The question was at which biaxial strain in the (0001) plane the mean nearest-neighbour distance of CdHgTeS (P3m1) reached 2.6050 Å, within 0.0006 Å. I answered it with calculations using PBEsol in VASP. The calculations could only be run at -1.5, -1, -0.5 and 0 %.

The starting point was -1.5 %, and the run there gave 2.5936 Å.

With the result too low, I used the fact that stretching a crystal usually moves its atoms apart to pick the side of the next step. -0.5 % gave 2.6014 Å.

The last two runs, joined by a straight line, pointed to about -0.04 %. The closest setting I could use was 0 %, and it gave 2.6053 Å.

That matched the target of 2.6050 Å within the tolerance, so I stopped.